Which of these 15 crystals that contain cobalt has a longitudinal speed of sound of 4.891 km/s, give or take 0.100 km/s? We go through them one by one, computing the longitudinal speed of sound with PET-OMat-S in UPET 0.3.1.

Each candidate's mean atomic mass is already available, as listed here:

```
candidate,mean atomic mass (u)
CoCu (Pmm2),61
Co9Rh2Ir (P-62m),77
NbCo (CsCl type),76
Co3PtGe4 (Pm),83
Al3CoNiRu (P3m1),50
TiTaCo12W2 (Amm2),81
CoNi2Pd (P4/mmm),71
Co2IN (P3m1),65
NbCoCu (Imma),72
CoPd5Ge3 (Amm2),90
TlCo3N (Pm-3m),79
Al3InCo2Ni2 (I4mm),54
In8Co2AgAu (P422),112
NbAl2Co (P4/mmm),51
Co2PdRuGe4 (Pm),77
```

So, going by earlier results for crystals that contain cobalt, a higher mean atomic mass mostly means a lower longitudinal speed of sound, and that is how the candidate is chosen. Beginning with Co2PdRuGe4, we get a longitudinal speed of sound of 5.138 km/s. The value lies above the target. A crystal with a higher mean atomic mass should help, so TiTaCo12W2 (81 u) is next, giving 5.820 km/s. The result for TiTaCo12W2 moved away from the target, against the rule of thumb, so the mean atomic mass isn't the whole story. Still, the search goes on. We're above the target, so we pick CoPd5Ge3, whose mean atomic mass of 90 u is higher. That gives 4.525 km/s. Following a straight line through the last two results lands at a mean atomic mass near 87 u. Co3PtGe4, at 83 u, is the nearest remaining match, and it gives 4.931 km/s. That matches the target of 4.891 km/s, so this is the crystal the search was after.